## Which biaxial strain in the (0001) plane brings Zn2HgTe2Se (P3m1) to the wanted mean nearest-neighbour distance?

Our target is a mean nearest-neighbour distance of 2.564 Å for Zn2HgTe2Se (P3m1), within 0.001 Å. We vary the biaxial strain in the (0001) plane and calculate each setting with PBEsol in GPAW. We restrict the search to -3.6, -2.4, -1.2 and 0 %, since the setup allows runs at these settings only.

At −3.6 %, the first calculation yields 2.545 Å. The current value is too low, and stretching a crystal usually moves its atoms apart. The next run therefore uses −1.2 % and returns 2.564 Å. That meets the tolerance, and the search for 2.564 Å ends here.